## Looking for the biaxial strain in the (001) plane that gives Si16Ge2SnPb (Pm) the wanted volume per atom

We want the volume per atom of Si16Ge2SnPb (Pm) at 23.679 Å³, within 0.100 Å³, and need the biaxial strain in the (001) plane that gets us there. Method: PBE, program: VASP 6.6.1. The available settings are limited to 0, +1.5, +3 and +4.5 %, and the answer must be sought among these.

Run 1 at 0 % gives 22.229 Å³. The value so far is too low. Since stretching a crystal usually gives it more volume, the next run uses +1.5 %, which gives 22.770 Å³. From a straight line through the two latest results, the target should be near +4.0 %. At +4.5 %, the closest option, the result is 23.887 Å³. +1.5 % and +4.5 % enclose the target. Trying +3 %, which sits between them, gives 23.327 Å³. No setting hits the target. +3 % and +4.5 % are neighbours and their results bracket 23.679 Å³, yet both miss the tolerance. Best of the two is +4.5 % with 23.887 Å³. Interpolating linearly, the target would be reached at about +3.9 %.